In this exercise, the biaxial strain in the (001) plane is varied until the mean nearest-neighbour distance of SiSn3O8 (Immm) lies within 0.0007 Å of 1.9137 Å. The mean nearest-neighbour distance is calculated with PBEsol in VASP 6.6.1. Runs can only be set up at the following settings: 0, +0.75, +1.5 and +2.25 %.

A first calculation at 0 % yields 1.9046 Å.

So far the result is too low, and it is known that stretching a crystal usually moves its atoms apart. The search therefore continues with +1.5 % and obtains 1.9139 Å.

Since this is within the tolerance, no further runs are needed. In total the search took two runs.